We want the volume per atom of Ba2TiSnO6 (P4/mmm) to come to 13.494 Å³, give or take 0.010 Å³, and we look for the biaxial strain in the (001) plane that does this. Each run is a PBEsol calculation in VASP. The available settings are -0.5, 0, +0.5 and +1 %, and no others can be used for a run.

We begin with 0 %, which gives 13.396 Å³. The value so far is too low. Since stretching a crystal usually gives it more volume, the next run uses +0.5 %, which gives 13.487 Å³. With this, we are within the tolerance of the target, and no further runs are needed.